Which of 16 crystals that contain gallium has a transverse speed of sound of 4.044 km/s, within 0.080 km/s? We calculate the transverse speed of sound for one candidate at a time with PET-OMAD-S in UPET.

The mean atomic mass of every candidate is already known and is listed below.

```
candidate	structure	mean atomic mass (u)
CaAl2GaAs	P3m1	48
Ga2InP3	I-4m2	58
GaN	wurtzite	42
Al3Ga3Sb2As3P	Cm	66
Ga3SbPN	P3m1	63
AlGaInAs3	Imm2	73
Al2GaSb2As	I-4m2	74
AlGa4InN6	P3	42
GaIn5Sb6	P3m1	115
GaIr	CsCl type	131
Sc3GaIn2N6	P3m1	43
GaN	P4_2/mnm	42
Sc3Ga3In2N8	Pm	43
GaPd	P2_13	88
Al3GaTe2S4	Cm	53
Ga2PN	P3m1	46
```

Among crystals that contain gallium, a higher mean atomic mass has mostly gone with a lower transverse speed of sound in earlier results. The search uses this to choose candidates.

The first candidate is Al3GaTe2S4. Its transverse speed of sound comes out as 2.401 km/s. This is too low, so the next candidate has a lower mean atomic mass: GaN (wurtzite), with 42 u. It gives 4.093 km/s. This crystal is the one that was looked for, and the search ends.